At which pressure does the density of SrNi2Ge2 (I4/mmm) reach 7.164 g/cm³? We allow a tolerance of 0.030 g/cm³ and find the answer with AM05 calculations in SIESTA. It helps to know from the start that runs are possible only at 0, 3, 6 and 9 GPa and at no setting in between.

We begin at 9 GPa. This first run gives 7.271 g/cm³. The value so far is too high. We know that pressure raises the density, so the next setting should lie on the side this points to. We try 6 GPa, which gives 7.106 g/cm³. The search ends without a matching setting. The target of 7.164 g/cm³ lies between the results for 6 GPa and 9 GPa, which are neighbouring settings, but neither result is within the tolerance. The closer of the two is 6 GPa, with 7.106 g/cm³. A straight line between the two results would reach the target at about 7.1 GPa.